**Tuning the volume per atom of Al4C3 (R-3m) by strain along [0001] under uniaxial stress**

At which strain along [0001] under uniaxial stress does the volume per atom of Al4C3 (R-3m) come to 11.706 Å³, within 0.010 Å³? I used MACE-MPA-0 calculations in MACE to find out. The answer has to come from runs at 0, +1, +2 and +3 %, as I cannot run at any other setting.

I started at 0 %, which gives 11.641 Å³. The current value is too low. From physics, stretching a crystal usually gives it more volume. The next setting is therefore +2 %, and there the value is 11.783 Å³. Drawing a straight line through the last two points puts the target at about +0.9 %. At +1 %, the closest available setting, the result is 11.711 Å³. The result meets the target of 11.706 Å³ within the tolerance, so the search ends after three runs.